The task: find the strain along [1-100] under uniaxial stress that gives HfSe2 (CdI2 type) a transverse strain of -0.31 %, within 0.03 %. We calculate with r2SCAN+D3(BJ) in the unnamed plane-wave code. Our data set gives results at -1.6, -0.8, +0.8 and +1.6 % only.

We start at +0.8 %. The result is -0.15 %. Physics points the way here: a crystal that is stretched in one direction usually shrinks across it. With the value too high, we pick +1.6 %. The result is -0.29 %. That is close enough to -0.31 %, and we stop here after two runs.